### A target transverse speed of sound among crystals of space group Pmm2

Target: a transverse speed of sound of 3.988 km/s, within 0.080 km/s, among 12 crystals of space group Pmm2. Each candidate is calculated in turn using r2SCAN in the unnamed code.

For each candidate, the volume per atom from earlier calculations is as follows.

| candidate | volume per atom (Å³) |
|---|---|
| GaInAsP | 24.173 |
| CdHgSeS | 27.402 |
| AlGaSbP | 24.498 |
| AgIrW2 | 15.375 |
| Ca2In2O5 | 15.528 |
| KLaSn2O6 | 13.379 |
| Al5InP6 | 21.320 |
| VW2MoC4 | 10.117 |
| AlGa3Bi3P | 28.726 |
| PtRuW2 | 14.952 |
| AlInAsP | 24.184 |
| TaMoC2 | 10.907 |

For crystals of space group Pmm2, earlier data link a larger volume per atom to a lower transverse speed of sound in most cases, and this steers the selection.

A first calculation, for Ca2In2O5, gives 2.706 km/s. The result falls short, so a smaller volume per atom is tried: VW2MoC4, at 10.117 Å³, gives 4.446 km/s. The straight line through the two latest results meets the target at a volume per atom near 11.541 Å³. The next candidate, TaMoC2 (10.907 Å³), returns 3.976 km/s. The search ends with this crystal, which meets the target after three runs.